Adjusting the mean nearest-neighbour distance of RuSb2 (Pnnm) by varying the biaxial strain in the (001) plane

The task is to find the biaxial strain in the (001) plane at which RuSb2 (Pnnm) has a mean nearest-neighbour distance of 2.70 Å, allowing a deviation of 0.01 Å. To do so, we perform calculations with rev-vdW-DF2 in CP2K. It should be kept in mind that runs are possible at -2, -1, 0, +1 and +2 % and at no other settings.

We begin at 0 % and obtain 2.67 Å. The value so far is too low. We know that stretching a crystal usually moves its atoms apart, so the next setting to try is +2 %. It gives 2.72 Å. Assuming a straight line through the two most recent points, we expect the target at about +1.2 %. The run at +1 %, the nearest available setting, gives 2.69 Å. At +1 % we obtain 2.69 Å, which is within the tolerance. The search is complete after three runs.